# Screening of crystals of three elements by Debye temperature

Candidates: 8 crystals of three elements. Wanted: a Debye temperature of 830.7 K, tolerance 10.0 K. The Debye temperature is computed candidate by candidate with PBEsol in VASP 6.6.1. Already available for all candidates: the mean atomic mass.

```
candidate         mean atomic mass (u)
Hg2TeS (I-42d)                   140.2
Nb2SN (P6_3/mmc)                  58.0
AlGa2Co2 (P-3m1)                  56.9
ScAlP2 (P3m1)                     33.5
PdPtAs4 (C2)                     100.2
MgAl2O4 (spinel)                  20.3
AlNiPt (I4mm)                     93.6
Zn3CdTe4 (P-43m)                 102.4
```

Earlier results for crystals of three elements show a trend. Those with a higher mean atomic mass mostly have a lower Debye temperature. This guides the choice of the next candidate. AlNiPt is calculated first. It gives 353.2 K. That is too low. Next comes a crystal with a lower mean atomic mass: ScAlP2, at 33.5 u. It gives 293.6 K. ScAlP2 went the wrong way. So the mean atomic mass alone does not decide the result. The search continues. Since we fell short, the next candidate is MgAl2O4, whose mean atomic mass is lower at 20.3 u. It comes out at 824.6 K. This is the crystal the search was for. The search ends.